Using r2SCAN in the unnamed plane-wave code, we look through 11 crystals of space group P2_1/c one by one for a minimum direct gap of 7.10 eV, within 0.10 eV. The mean nearest-neighbour distance of each candidate is already known from earlier calculations and is listed below.

| candidate | mean nearest-neighbour distance (Å) |
|---|---|
| RbSeCF3 | 1.73 |
| NbSbO4 | 1.92 |
| CO2 | 1.37 |
| FeAsS | 2.24 |
| LaAs2 | 2.67 |
| ZrGeO4 | 1.92 |
| RhAs2 | 2.44 |
| ZrSiO4 | 1.82 |
| TiO2 | 1.91 |
| ZrSnO4 | 2.07 |
| CdP4 | 2.28 |

In earlier work on crystals of space group P2_1/c, the minimum direct gap has generally been smaller where the mean nearest-neighbour distance is larger, so we pick candidates with that in mind.

For TiO2, the first candidate, the calculated minimum direct gap is 2.78 eV.

The result is too low. Choosing a smaller mean nearest-neighbour distance, we take CO2, whose mean nearest-neighbour distance is 1.37 Å, and get 7.08 eV.

That makes this the crystal we were after, and the search is complete.